Calculations with Stillinger-Weber, run in LAMMPS 22 Jul 2025, were used to find the biaxial strain in the (0001) plane that brings the volume per atom of Zn5Hg2SeS6 (R3m) to 21.12 Å³, allowing a deviation of 0.02 Å³. For this question the available runs cover -2.25, -1.5, -0.75 and 0 % only.

The first run, at 0 %, gives 21.58 Å³.

Given that stretching a crystal usually gives it more volume, a result that is too high calls for a move toward -0.75 %. The run there gives 21.42 Å³.

A linear estimate from the last two results puts the target near -2.16 %, so the next run is at -2.25 %, the closest setting available, and gives 21.11 Å³.

The value is close enough to the target of 21.12 Å³, which ends the search after three runs.